Search of crystals that contain aluminium for a target minimum direct gap

Which of 10 crystals that contain aluminium has a minimum direct gap of 4.574 eV within 0.100 eV? Candidates are calculated one at a time with HSE06 in VASP 6.6.1.

For each candidate, formation energy is already available from earlier calculations:

<table>
<tr><th>candidate</th><th>formation energy (eV/atom)</th></tr>
<tr><td>La2ScAlO6 (R-3)</td><td>-3.60</td></tr>
<tr><td>BaZrAl2O6 (R32)</td><td>-3.03</td></tr>
<tr><td>AlAgHg2S4 (I-42m)</td><td>-0.55</td></tr>
<tr><td>AlAgSe2 (I-42d)</td><td>-0.78</td></tr>
<tr><td>NaAlCd2Te4 (I-42m)</td><td>-0.69</td></tr>
<tr><td>ZnAlNO (Pca2_1)</td><td>-1.61</td></tr>
<tr><td>Mg2AlAgSe4 (I-42m)</td><td>-1.10</td></tr>
<tr><td>ZnAl4As4Se (R3m)</td><td>-0.68</td></tr>
<tr><td>LiAlCd2Te4 (I-42m)</td><td>-0.72</td></tr>
<tr><td>AlCu2BS4 (I-4)</td><td>-0.70</td></tr>
</table>

Guide for crystals that contain aluminium: a higher formation energy mostly means a smaller minimum direct gap, according to earlier results.

1. Starting with ZnAl4As4Se, the calculated minimum direct gap is 2.459 eV.
2. The last value is too low. Moving to a lower formation energy, the next candidate is BaZrAl2O6, with -3.03 eV/atom. It gives 4.627 eV.

This is the crystal sought, and the search ends.